### Search among crystals of three elements for a wanted maximum zone-centre phonon frequency without LO shift

Question: which of 13 crystals of three elements has a maximum zone-centre phonon frequency without LO shift of 788 cm⁻¹, within 30 cm⁻¹? The maximum zone-centre phonon frequency without LO shift is calculated for one candidate at a time with LDA in CP2K 2026.2. Earlier calculations give the following volume per atom for the candidates.

```
candidate  structure  volume per atom (Å³)
Ca5SeS4         C2/m                 22.41
GaBO3           R-3c                  8.45
Ga2SeS         P-6m2                 22.17
ZnNiSn2        P-3m1                 18.10
Tl3I2Br       P4/mmm                 32.52
TiSnS4          Imma                 20.36
GaAlP2         P-4m2                 19.87
Cu3Ag3Sn2       Pmm2                 15.80
ZrGeO4          Cmmm                 10.82
YGaN2       I4_1/amd                 11.99
GaSbN2          P3m1                 15.51
B2AsN          P-4m2                  9.19
Si2PbC3        I-4m2                 12.06
```

For crystals of three elements, volume per atom and maximum zone-centre phonon frequency without LO shift have mostly moved in opposite directions in earlier results: a larger volume per atom, a lower maximum zone-centre phonon frequency without LO shift. Candidates are picked accordingly. First candidate: B2AsN, with a maximum zone-centre phonon frequency without LO shift of 860 cm⁻¹. A larger volume per atom should lower the result. Candidate ZrGeO4 (10.82 Å³) gives 802 cm⁻¹. This crystal is the one sought. Search complete.